To determine the biaxial strain in the (001) plane that gives Si7SnC8 (Pm) a mean nearest-neighbour distance of 1.905 Å (within 0.001 Å), I performed calculations with PET-OMAD-S in UPET. Calculations are available only at the following settings: -1.5, -0.75, 0, +0.75 and +1.5 %.

I started the search at -1.5 %, where the value comes out as 1.881 Å. It is known that stretching a crystal usually moves its atoms apart. With the current value too low, this points me towards 0 %, where the result is 1.895 Å. The straight line through the previous two results meets the target near +1.07 %. I chose +0.75 % as the closest setting and obtained 1.900 Å. A linear estimate from the last two results places the target near +1.50 %. I therefore ran at +1.5 %, the closest setting available, which gives 1.905 Å. The result falls within the tolerance, and four runs were enough to reach it.

Every run mentioned above is listed in the next table, in the sequence in which I carried them out.

```
strain (%)  mean nearest-neighbour distance (Å)
-1.5                                      1.881
0                                         1.895
0.75                                      1.900
1.5                                       1.905
```